## Finding the pressure that brings AlAgS2 (I-42d) to a chosen band gap

We look for the pressure that brings the band gap of AlAgS2 (I-42d) to 2.176 eV, within 0.007 eV, using vdW-DF-cx calculations in SIESTA 5.4.2. Each candidate setting must come from this list: 0, 1, 2 and 3 GPa.

We start at 0 GPa and obtain 2.032 eV.

The search starts at an extreme setting, and the value there is too low. That leaves only one direction to go. Setting 1 GPa comes next and yields 2.082 eV.

Drawing a straight line through the two latest points puts the target near 2.9 GPa. At 3 GPa, the nearest setting we can use, the value is 2.178 eV.

The value falls inside the tolerance around the target, which ends the search after three runs.